Which of 11 titanium vacancies has a defect formation energy of 3.85 eV, within 0.40 eV? The defect formation energy is calculated for one candidate at a time, with PBE in GPAW.

For each candidate, earlier calculations provide the outward shift of the neighbours. These values are given in the table.

| candidate | crystal structure | defect | mean outward shift of neighbours (Å) |
|---|---|---|---|
| TiPtGe | half-Heusler | Ti vacancy, cell of 23 atoms | 0.00 |
| TiSiC2 | R3m | Ti vacancy, cell of 27 atoms | 0.07 |
| Ti2SiGe | Pmmm | Ti vacancy (site 1 of 2), cell of 31 atoms | -0.06 |
| TiTaNbC3 | P3m1 | Ti vacancy, cell of 23 atoms | 0.06 |
| ZrHfTi2O8 | I-4m2 | Ti vacancy (site 2 of 2), cell of 35 atoms | 0.22 |
| HfTiO4 | P2_1/m | Ti vacancy, cell of 23 atoms | -0.05 |
| Ti4InSbC2 | P-6m2 | Ti vacancy (site 2 of 2), cell of 31 atoms | 0.09 |
| TiWC | P3m1 | Ti vacancy, cell of 26 atoms | 0.07 |
| TiAl | P4/mmm | Ti vacancy, cell of 31 atoms | -0.02 |
| TiZnGa2 | P4/mmm | Ti vacancy, cell of 31 atoms | -0.06 |
| HfTi2C3 | P-3m1 | Ti vacancy, cell of 23 atoms | 0.07 |

Among titanium vacancies, a larger outward shift of the neighbours mostly goes with a higher defect formation energy. This follows from earlier results and guides the search.

1. First, the Ti vacancy in TiTaNbC3 is calculated. The result is 6.30 eV.
2. Since the value is too high, we move to a smaller outward shift of the neighbours. The candidate is the Ti vacancy in TiPtGe (0.00 Å), which gives 3.97 eV.

This crystal is the one we looked for. The search ends here.